Sought: one of 10 films with (101) faces with a net spin moment per atom of 1.017 μB, within 0.040 μB. Candidates are calculated one at a time with r2SCAN in the unnamed code. The structures used here were relaxed with PBEsol in advance. For each candidate, the density of states near the Fermi level from earlier calculations is:

```
candidate         crystal structure                     film  DOS within 0.2 eV of the Fermi level (states/eV per atom)
Co5Si3Ge2(101)               P4/mmm                   10.8 Å                                                       0.44
FeNi(101)                    P4/mmm                   10.1 Å                                                       0.68
Fe3Ni5Ru2(101)                    –  10 Å, Ru at the surface                                                       0.63
Fe2B(101)                    I4/mcm                    4.8 Å                                                       0.43
EuFe2As2(101)                I4/mmm                   11.0 Å                                                       0.88
BaMn2P2(101)                 I4/mmm                    7.2 Å                                                       0.53
Ba3Mn6As2P4(101)                  –  11 Å, As at the surface                                                       0.50
Ba3Mn6Sb2P4(101)                  –  11 Å, Sb at the surface                                                       0.59
KFe2As2(101)                 I4/mmm                    7.1 Å                                                       0.61
BaCr2As2(101)                I4/mmm                   11.4 Å                                                       0.56
```

The choice is guided by earlier results for films with (101) faces: a higher density of states near the Fermi level usually comes with a larger net spin moment per atom.

1. Fe3Ni5Ru2(101) is calculated first and gives 1.379 μB.
2. The value lies above the target, so BaCr2As2(101) is chosen for its lower density of states near the Fermi level, 0.56 states/eV per atom. It yields 1.240 μB.
3. Drawing a straight line through the two most recent results points to a density of states near the Fermi level of roughly 0.45 states/eV per atom. Among the candidates left, Co5Si3Ge2(101) lies closest, at 0.44 states/eV per atom, and its calculation returned 0.226 μB.
4. Following a linear estimate, the target should lie at a density of states near the Fermi level of about 0.53 states/eV per atom. No remaining crystal is closer to this than BaMn2P2(101), at 0.53 states/eV per atom. Its result is 1.053 μB.

This is within the tolerance, and the search stops at this crystal after four runs.